Which of the crystals of space group P-6m2 had the wanted density

The goal was to find, among 10 crystals of space group P-6m2, a crystal with a density of 8.09 g/cm³, give or take 0.20 g/cm³. Candidates were calculated one by one with PBEsol in GPAW. The known mean atomic mass of the candidates is shown in the following table.

| candidate | mean atomic mass (u) |
|---|---|
| TaInSe2 | 113.43 |
| LaAlGa | 78.54 |
| LuMg6Sc | 45.72 |
| Fe2SbSe | 78.11 |
| K2Hg2SbAs | 112.68 |
| TiNi6Si4 | 46.58 |
| Zr3Hf2Pb | 139.64 |
| ZrHfWC | 116.39 |
| La2Cu2SnPb | 121.80 |
| TaPbSe2 | 136.52 |

Among crystals of space group P-6m2, a higher mean atomic mass had mostly gone together with a higher density in earlier results. The search made use of this.

The first candidate was LaAlGa, with a density of 5.45 g/cm³. The result fell short, so a crystal with a higher mean atomic mass came next. TaInSe2, at 113.43 u, gave 8.21 g/cm³. This was the crystal in question, since its value lay within the tolerance of the target.